### Nb2V3Mo (R-3m): finding the biaxial strain in the (0001) plane that gives a chosen mean nearest-neighbour distance

We seek the biaxial strain in the (0001) plane at which the mean nearest-neighbour distance of Nb2V3Mo (R-3m) comes to 2.6672 Å, within 0.0020 Å. Each run is a calculation with mBEEF in VASP. The settings open to calculation are -3, -2, -1 and 0 %.

At 0 %, the calculation yields 2.6717 Å.

The value so far is too high. It is known that stretching a crystal usually moves its atoms apart. The next setting is therefore -2 %, on the side this points to. It gives 2.6467 Å.

The target is enclosed by the runs at -2 % and 0 %. At -1 %, inside that range, the value is 2.6673 Å.

This lies within the tolerance. The search ends here.

The table below lists all runs described above in the order in which they were made.

<table>
<tr><th>strain (%)</th><th>mean nearest-neighbour distance (Å)</th></tr>
<tr><td>0</td><td>2.6717</td></tr>
<tr><td>-2</td><td>2.6467</td></tr>
<tr><td>-1</td><td>2.6673</td></tr>
</table>